Biaxial strain in the (100) plane required for a given density in RuO4 (C2/c)

The biaxial strain in the (100) plane at which RuO4 (C2/c) attains a density of 3.775 g/cm³, within 0.007 g/cm³, is sought through calculations with PET-OMAD-S+D3(BJ) in UPET. Results are available solely for -3, -2, -1 and 0 %.

Run one, at 0 %, gives 3.692 g/cm³.

It is known that stretching a crystal usually lowers its density. As the value obtained so far is too low, -2 % is chosen next and yields 3.775 g/cm³. The result matches the target of 3.775 g/cm³ within the tolerance, so the search ends after two runs.